Calculations with PBE in Quantum ESPRESSO 7.5 were used to determine the share of Se replaced by S at which Y4P2Se3 (P-43m) attains a mean nearest-neighbour distance of 2.7293 Å, within 0.0040 Å. Within this study, runs can be made at 0, 33.3, 66.7 and 100 % and at no other setting.

A first calculation at 100 % results in 2.6773 Å. 33.3 % was tried next, because the first run, made at the end of the range of settings, gave a value that was too low and left candidates on one side only. It gave 2.7298 Å. No further settings were tried, as this value falls within the tolerance. The search thus required two runs. Exactly 2.7293 Å would follow at approximately 33.9 %, as interpolated between the runs.